The question is which thickness of a film with (010) faces brings the work function of TaMo (Cmmm) to 4.761 eV, within 0.005 eV. Calculations with PBEsol in VASP 6.6.1 answer it. The set of possible settings is limited to 6.9, 9.2, 11.5 and 13.8 Å.

At 11.5 Å, the first result is 4.748 eV. That is too low. The direction is not yet clear, so a second run follows at 6.9 Å. It gives 4.841 eV. Results at 6.9 Å and 11.5 Å enclose the target. The search moves to 9.2 Å, which gives 4.764 eV. This is close enough to 4.761 eV. The search is complete.